# Selecting a crystal with a prescribed band gap from crystals that contain selenium

The task is to identify which of 10 crystals that contain selenium reaches a band gap of 0.93 eV within 0.07 eV. Calculations with PBE in GPAW 26.7.0 treat one candidate at a time. Before these calculations, all structures were relaxed with LDA.

The following table gives the known mean atomic mass of every candidate.

```
candidate           mean atomic mass (u)
AlInSe3 (P6_3/mmc)                    76
Na2Ag2TeSe (P4mm)                     78
Mg4TeSe3 (Cm)                         58
MgPbTeSe (P3m1)                      110
TaPbSe2 (P-6m2)                      137
LuCoTeSe (P3m1)                      110
Nb2Se5 (Pmmn)                         83
SnPbTeSe (P4/mmm)                    133
Cs2Zn2Sb2SeS5 (Cm)                    73
Mg2Cd2SeS3 (Pmm2)                     56
```

Among crystals that contain selenium, a higher mean atomic mass mostly goes with a smaller value of band gap, according to earlier results. The search makes use of this.

The first candidate is Na2Ag2TeSe, with a band gap of 0.20 eV.

To raise the value, the next candidate is Mg2Cd2SeS3, with a lower mean atomic mass of 56 u. Its result is 1.81 eV.

A straight line through the previous two results reaches the target at a mean atomic mass of about 68 u. Calculating Cs2Zn2Sb2SeS5, the closest remaining candidate at 73 u, gives 0.87 eV.

With this result the search for a crystal matching 0.93 eV is complete.